The target was a density of 6.771 g/cm³, within 0.020 g/cm³, for SnC (R3m), to be reached by choosing the biaxial strain in the (0001) plane. The calculations were done with PBE in the unnamed plane-wave code. Only -1.5, -0.75, 0, +0.75 and +1.5 % were available as settings for the runs.

The search began at 0 %, which gave 6.603 g/cm³. The last value was too low. The next setting, -0.75 %, was taken from the side indicated by the fact that stretching a crystal usually lowers its density, and the run gave 6.686 g/cm³. From the last two runs, a linear estimate placed the target near -1.52 %. The closest setting that could be used was -1.5 %, where the value was 6.770 g/cm³. That value was close enough to 6.771 g/cm³, and the search stopped there, having taken three runs.